### Search for a target formation energy among crystals that contain magnesium

Among 12 crystals that contain magnesium, I want the one whose formation energy comes to −1.064 eV/atom within 0.050 eV/atom. The formation energy is calculated with PBE+D3(BJ) in GPAW 26.7.0, candidate by candidate. For each candidate the volume per atom is already known from earlier calculations, as follows.

```
candidate,structure,volume per atom (Å³)
MgCd2SeS2,P3m1,25.13
MgZnSe2,P3m1,24.21
MgCd3S4,Amm2,24.25
MgZn3S4,Amm2,20.12
MgGeO3,P4mm,11.47
MgCuPI,R3m,22.14
MgHg3S4,Amm2,25.04
MgTiO3,P4mm,12.48
BaMg2Bi2,P-3m1,33.29
MgHg2SeS2,I-4m2,25.73
MgSn3O4,I4mm,16.89
CaMgPCl,R3m,22.50
```

In earlier results for crystals that contain magnesium, volumes per atom and formation energies mostly rise together, a larger volume per atom with a higher formation energy. That guides which candidate I try.

The first crystal I calculate is MgGeO3, with a formation energy of −1.906 eV/atom. Since the value is too low, I pick MgZn3S4, whose volume per atom is larger at 20.12 Å³. Result: −1.032 eV/atom. This crystal meets the target of −1.064 eV/atom, and the search is over.